The search is for one of 11 crystals that contain tungsten with a formation energy of -1.417 eV/atom, give or take 0.070 eV/atom. Each candidate is calculated in turn with PBEsol in CP2K.

To guide the search, the mean atomic mass of each candidate is listed below:

| candidate | mean atomic mass (u) |
|---|---|
| CoW2Si3Ge3 (I4mm) | 81.0 |
| WTeO6 (P2_1) | 50.9 |
| WAsO4 (I4_1/a) | 53.8 |
| W2C (P-31m) | 126.6 |
| ZrWC2 (P-6m2) | 74.8 |
| VW2MoSi8 (Cmmm) | 61.6 |
| WMoSi2Ge2 (C2/m) | 80.2 |
| GaCuW2O8 (C2/c) | 52.4 |
| W6C5 (C2/m) | 105.7 |
| V2WMoO10 (P-4) | 38.7 |
| Ti2WGe6 (C222) | 79.5 |

Past results for crystals that contain tungsten point the way, since a higher mean atomic mass in these crystals has mostly come with a higher formation energy.

The search begins with W6C5, giving 0.008 eV/atom.

The result is above the target, so we turn to a crystal with a lower mean atomic mass, namely VW2MoSi8 (61.6 u), which gives -0.511 eV/atom.

That is too high, so the next pick has a lower mean atomic mass: V2WMoO10, at 38.7 u. It gives -2.175 eV/atom.

A straight line through the last two results puts the target at a mean atomic mass of about 49.1 u. Of the crystals left, WTeO6 comes closest, at 50.9 u, and it gives -1.423 eV/atom.

This is the crystal we were looking for.